### Search among crystals that contain tantalum for a target density of states near the Fermi level

The question was which of 11 crystals that contain tantalum had a density of states near the Fermi level of 0.32 states/eV per atom, within 0.03 states/eV per atom. It was answered by rSCAN calculations in VASP, one candidate after another. The mean nearest-neighbour distance of each candidate was known from earlier calculations and is listed below.

| candidate | structure | mean nearest-neighbour distance (Å) |
|---|---|---|
| TaNb3N4 | Pmmm | 2.1824 |
| Ta2WMo2 | Fmmm | 2.7238 |
| Ta2NbP3 | P-3m1 | 2.5164 |
| TiTa3P4 | Pm-3m | 2.5131 |
| ScTa | P-3m1 | 3.0124 |
| TaSn2B | P3m1 | 2.4292 |
| Ta2NbGe3 | P-3m1 | 2.6144 |
| TaW2N3 | R32 | 2.1959 |
| TaO2 | P4_2/mnm | 2.0031 |
| TaCrC2 | R-3m | 2.1537 |
| ZrTa | P-3m1 | 2.9899 |

For crystals that contain tantalum, earlier results indicated that the density of states near the Fermi level is mostly higher where the mean nearest-neighbour distance is larger. This was used to pick candidates.

First, TaNb3N4 was calculated, giving 0.42 states/eV per atom. Since the value was too high, TaCrC2 was calculated next, as its mean nearest-neighbour distance of 2.1537 Å was smaller. The result was 0.34 states/eV per atom. This crystal satisfied the target within the tolerance, and no further candidates were checked.